Searching among crystals that contain mercury for a chosen density

The target is a density of 3.953 g/cm³, with a tolerance of 0.200 g/cm³, and the candidates are 11 crystals that contain mercury. Their density is calculated one by one with PBE in VASP 6.6.1.

The following table gives the mean atomic mass of each candidate, which is known beforehand.

| candidate | structure | mean atomic mass (u) |
|---|---|---|
| CdHg2Te2S | P3m1 | 133 |
| InHg3 | Pmmn | 179 |
| Zn3HgS4 | Cm | 66 |
| Mg3HgSe2S2 | Pmm2 | 62 |
| CdHgSeS | P222_1 | 106 |
| Hg2PBr | R3m | 128 |
| Hg4Te2SeS | R3m | 146 |
| Ag2HgO2 | I4/mmm | 90 |
| HgCdSe2 | P3m1 | 118 |
| Hg2TeS | Cm | 140 |
| Zn3Hg2O5 | R3m | 68 |

For crystals that contain mercury, it is known from earlier results that the mean atomic mass and the density mostly rise together: those with a higher mean atomic mass tend to have a higher density. This served as a guide in choosing.

The first candidate is CdHgSeS, and its density comes out as 6.198 g/cm³.

As this is above the target, the next candidate is Mg3HgSe2S2, whose mean atomic mass of 62 u is lower. Its calculation yields 3.986 g/cm³.

Since this lies within the tolerance, the crystal in question is the one sought, and the search stops after two runs.